This section looks for an effective electron mass of 0.31 mₑ, within 0.03 mₑ, among 11 crystals that contain germanium. We compute the effective electron mass of each candidate separately, with mBJ in VASP. These calculations start from structures relaxed beforehand with PBE.

The minimum direct gap of each candidate is known from earlier calculations. The values are listed below.

```
candidate  structure  minimum direct gap (eV)
ZrGe2N4          R3m                      1.8
Mg2ZrGeO6         R3                      5.5
Si3Ge3N8         P-6                      4.1
Si2GeSnO8       Pmmm                      3.4
SiGeSn2O8       C2/m                      2.7
SiGeS4           I-4                      3.3
SiGeSn2O8       Cmm2                      2.9
Hf3Ge3N8        Imm2                      2.0
In2SiGeO7         Cm                      4.4
ZrHf2GeO8       Amm2                      3.9
Si2GeO6           C2                      7.0
```

Earlier work on crystals that contain germanium shows a trend. A larger minimum direct gap mostly comes with a larger effective electron mass. The next candidate is chosen with this in mind. We start with Si2GeO6. The calculated effective electron mass is 0.66 mₑ. Since the result is too high, Mg2ZrGeO6 comes next. Its minimum direct gap of 5.5 eV is smaller. The calculation gives 0.91 mₑ. For Mg2ZrGeO6, the value moved away from the target, contrary to the rule of thumb. The minimum direct gap alone does not decide the result. We continue. Since the result is too high, SiGeSn2O8 (Cmm2) comes next. Its minimum direct gap of 2.9 eV is smaller. The calculation gives 0.30 mₑ. This meets the target of 0.31 mₑ, so the search ends here.